Among 9 crystals of space group I4/mmm that contain phosphorus, we look for one with a bulk modulus of 128.6 GPa, within 3.0 GPa. The bulk modulus is calculated with PET-OMAD-S in UPET for one candidate after another. Below is the mean nearest-neighbour distance of each candidate, taken from earlier calculations.

| candidate | mean nearest-neighbour distance (Å) |
|---|---|
| BaRh2P2 | 2.536 |
| LiNi2P2 | 2.319 |
| SrRu2P2 | 2.498 |
| YRu2P2 | 2.477 |
| LaRu2P2 | 2.495 |
| Ca2ZnP2 | 2.451 |
| CaRh2P2 | 2.448 |
| BaPd2P2 | 2.593 |
| LaScP | 2.884 |

A useful guide comes from earlier results for crystals of space group I4/mmm that contain phosphorus. Those with a larger mean nearest-neighbour distance mostly have a lower bulk modulus, so we pick candidates with this in mind.

Starting with BaRh2P2, we obtain 86.6 GPa.

The result is below the target. We therefore try LiNi2P2, with a smaller mean nearest-neighbour distance of 2.319 Å, and obtain 127.3 GPa.

This crystal meets the requirement, which completes the search.